It is to be found which of 12 crystals with the half-Heusler structure reaches an elastic constant C11 of 201.5 GPa to within 4.0 GPa. For this, SevenNet-l3i5 calculations in SevenNet are run on one candidate at a time. Below, the candidates are listed together with their volume per atom, known from earlier calculations.

| candidate | volume per atom (Å³) |
|---|---|
| MnPtSb | 20.2 |
| ZrPtGe | 20.0 |
| YPtSb | 24.2 |
| MnHgSi | 20.5 |
| ErZnPb | 24.4 |
| VNiP | 13.1 |
| CaMgGe | 26.2 |
| AlCoAg | 17.4 |
| NiPdSi | 14.3 |
| MgPtSb | 21.4 |
| VNiSb | 17.1 |
| HfNiGe | 17.0 |

Among crystals with the half-Heusler structure, a larger volume per atom has mostly been found together with a lower elastic constant C11 in earlier results. The choice of the next candidate is guided by this.

1. A first calculation was made for ZrPtGe, giving 176.3 GPa.
2. To bring the result up, a candidate with a smaller volume per atom is needed. The next calculation is for VNiSb, with a volume per atom of 17.1 Å³, and gives 199.4 GPa.

The target of 201.5 GPa is met by this crystal, so the search is ended here.